## Candidates for a target effective electron mass among crystals that contain indium

Among 9 crystals that contain indium, one with an effective electron mass of 0.070 mₑ, within 0.002 mₑ, is sought. Calculations use LDA in SIESTA, one candidate per run. Before these calculations, all structures had been relaxed with r2SCAN+D3(BJ).

Minimum direct gap for each candidate, from earlier calculations:

\begin{tabular}{lr}
\hline
candidate & minimum direct gap (eV) \\
\hline
Ga3InSe4 (Cm) & 0.55 \\
Ga7InSe7S (P3m1) & 0.74 \\
GaInS2 (P3m1) & 0.92 \\
Ga3In3Te2Se4 (Cm) & 0.39 \\
Ga2InSe3 (Cm) & 0.48 \\
In6Se5S (Cm) & 0.31 \\
In2Se3 (Pnma) & 0.74 \\
In2SeS (R3m) & 0.41 \\
GaInSeS (R3m) & 0.67 \\
\hline
\end{tabular}

Among crystals that contain indium, minimum direct gap and effective electron mass mostly rise together in earlier results: a larger minimum direct gap goes with a larger effective electron mass. The search uses this.

1. The search starts with GaInSeS, which gives 0.114 mₑ.
2. Since the value exceeds the target, Ga3In3Te2Se4 is chosen next for its smaller minimum direct gap of 0.39 eV. Result: 0.082 mₑ.
3. The result is above the target, so the next candidate has a smaller minimum direct gap: In6Se5S, at 0.31 eV. It gives 0.070 mₑ.

This crystal is the one sought. The search is complete.